A screen of crystals that contain zinc for a chosen band gap

Using Quantum ESPRESSO 7.5 with LDA, we calculate the band gap of 11 crystals that contain zinc one at a time, until one reaches 2.796 eV within 0.100 eV. The structures had been relaxed beforehand with r2SCAN. Known values of mean atomic mass for all candidates:

| candidate | mean atomic mass (u) |
|---|---|
| Cu2ZnSnS4 (I-42m) | 54.9 |
| ZnHgSb (P4/nmm) | 129.2 |
| ScZn3InO6 (R3m) | 41.1 |
| MgZnGeSb2 (P-6m2) | 81.2 |
| TiZnO3 (R-3) | 32.2 |
| ZnCd2HgSe4 (Pm) | 100.8 |
| Zn2SiGeN4 (Pc) | 35.9 |
| ZnCdHg2Se2S2 (Pmm2) | 100.1 |
| ZnMoN2 (P6_3/mmc) | 47.3 |
| Zn3CdSe4 (P-43m) | 78.1 |
| Zn4CdSeS4 (Cm) | 58.1 |

Among crystals that contain zinc, a higher mean atomic mass has mostly gone with a smaller band gap in earlier results, and the search uses this as a guide.

A first run on Zn3CdSe4 yields 0.763 eV. Below target, so we choose a lower mean atomic mass. TiZnO3 (32.2 u) gives 2.998 eV. The linear estimate from the last two results is a mean atomic mass of about 36.3 u. Zn2SiGeN4, with 35.9 u, is nearest among those left and gives 2.751 eV. With this result, the crystal that was looked for is found after three runs.